The volume per atom of AlBPN (P3m1) should come to 11.31 Å³, within 0.01 Å³. The strain along [1-100] under uniaxial stress that achieves this is sought with PET-MAD-S 1.6+D3(BJ) in UPET 0.3.1. The available settings are -1.5, -1, -0.5 and 0 %, and nothing in between can be run.

Starting at 0 % yields 11.35 Å³. The value so far is too high. Since stretching a crystal usually gives it more volume, the next setting is -1 %. It gives 11.27 Å³. The last two results, joined by a straight line, point to about -0.50 %. At -0.5 %, the closest setting, the value is 11.31 Å³. Close enough to 11.31 Å³. The search stops after three runs.